### Screening crystals that contain nitrogen for a required density

This search covers 12 crystals that contain nitrogen. The goal is a density of 7.02 g/cm³ within 0.30 g/cm³, and candidates are calculated one after another using PBE in CP2K.

Each candidate's mean atomic mass is known beforehand and appears in the table below.

| candidate | structure | mean atomic mass (u) |
|---|---|---|
| Si3N4 | Fd-3m | 20 |
| Ti2Nb3N5 | P-6m2 | 44 |
| Nb3CN2 | R32 | 53 |
| Sc5AlN6 | R3 | 28 |
| Zr2Hf4CN5 | Cm | 82 |
| W5MoN6 | P-6m2 | 92 |
| LiNb2AgN3F3 | C2 | 40 |
| Ta2Ru2CN3 | C2/m | 77 |
| Si2GeN4 | I-42d | 26 |
| Hf5GeN8 | Pm | 77 |
| HfRu2N3 | P-3m1 | 70 |
| AlW2N3 | Immm | 73 |

Among crystals that contain nitrogen, a higher mean atomic mass has mostly gone with a higher density in earlier results, and this guides which candidate to try next.

1. Run 1: Hf5GeN8, giving 8.31 g/cm³.
2. Since the value is too high, the next choice is HfRu2N3, whose mean atomic mass of 70 u is lower. It yields 11.29 g/cm³.
3. The rule of thumb failed for HfRu2N3, whose result moved away from the target. Mean atomic mass is only part of the picture, and the search goes on. To bring the value down toward the target, we try a lower mean atomic mass. Ti2Nb3N5, at 44 u, gives 7.01 g/cm³.

This crystal meets the target of 7.02 g/cm³ within the tolerance, so it is the one we were looking for, found after three runs.